### A search of crystals of three elements by volume per atom

This section searches 15 crystals of three elements for one with a volume per atom of 14.8 Å³. A deviation of 0.7 Å³ is allowed. Each candidate is calculated separately with PET-OMat-S in UPET 0.3.1.

The mean atomic mass is already known for every candidate. It is listed in the table below.

| candidate | structure | mean atomic mass (u) |
|---|---|---|
| ZrRuAs | P-62m | 89.07 |
| Sc3GaN4 | Cm | 32.58 |
| ZrMoP2 | Imm2 | 62.28 |
| Mn3Co3Si2 | P-4m2 | 49.72 |
| GaInAs2 | P3m1 | 83.60 |
| GdZnSi | P-6m2 | 83.57 |
| Nd2CuS4 | I4/mmm | 68.61 |
| Si3GeO8 | Immm | 23.74 |
| Na2PdAs2 | Cmcm | 60.45 |
| SiGe2C5 | I-42m | 29.17 |
| SiGe2Sn | I-42d | 73.01 |
| MnFe3Pt2 | P4/mmm | 102.11 |
| Pb2SeS | P4/nmm | 131.36 |
| LaYO3 | P-3m1 | 55.16 |
| NiPtGe | Pmn2_1 | 108.80 |

Among crystals of three elements, a higher mean atomic mass mostly goes with a larger volume per atom. This is known from earlier results. It helps us choose the next candidate.

The first crystal to be calculated is Na2PdAs2. It gives 23.3 Å³.

This is too high. The next choice is Si3GeO8, which has a lower mean atomic mass of 23.74 u. Its result is 8.5 Å³.

I drew a straight line through the last two results. It meets the target at a mean atomic mass of roughly 39.37 u. Sc3GaN4 is nearest to this, with 32.58 u, and gives 13.2 Å³.

The result falls short of the target. The next crystal needs a higher mean atomic mass. Mn3Co3Si2 fits this with 49.72 u. Its result is 11.3 Å³.

For Mn3Co3Si2, the value went further from the target. This does not fit the rule of thumb. The mean atomic mass alone does not decide the result. I continued the search. Since the value is too low, the search moves to a higher mean atomic mass. The next candidate is LaYO3, with 55.16 u. It gives 15.2 Å³.

The target of 14.8 Å³ is met within the tolerance. The search over crystals took five runs.